The question addressed here is which strain along [001] under uniaxial stress yields a volume per atom of 9.52 Å³ for Li3NbCu4O8 (C2/m), within 0.01 Å³. It is answered by PBEsol calculations in VASP. The set of settings for which runs are possible is limited to -2.4, -1.2, 0, +1.2 and +2.4 %.

A first run at +1.2 % gives 9.60 Å³. The last value was found to be too high. This points to the side of 0 %, because stretching a crystal usually gives it more volume, and a value of 9.55 Å³ was obtained with that setting.

A straight line through the last two results reaches the target at about -0.7 %. The nearest available setting, -1.2 %, gives 9.52 Å³. Since the deviation from 9.52 Å³ is within the tolerance, this setting was accepted and the search was terminated after three runs.